At which strain along [010] under uniaxial stress does the uniaxial stress of Al2Ga2AsP3 (Amm2) reach 1.0 GPa, within 0.2 GPa? Calculations with GFN1-xTB in tblite 0.8.0 answer this. Calculations can be done at -2.4, -1.2, +1.2 and +2.4 % and at no other setting.

The first run, at -1.2 %, gives -1.1 GPa.
It is known that more stretching needs more tensile stress. With the current value too low, the search continues at +1.2 %, which yields 1.1 GPa.
This is within the tolerance, and the search ends.